Determination of the pressure that gave AlBN2 (Pmmn) the wanted lattice parameter a

At which pressure does the lattice parameter a of AlBN2 (Pmmn) come to 2.759 Å, within 0.001 Å? rev-vdW-DF2 calculations in VASP 6.6.1 were used to find out. The available runs covered 0, 2, 4 and 6 GPa, and nothing in between or beyond.

The starting point was 0 GPa. The result was 2.768 Å.

It was known that pressure usually shortens the lattice parameters. As the current value was too high, the search moved to 4 GPa, which gave 2.759 Å. The result met the target of 2.759 Å within the tolerance, so no further runs were made.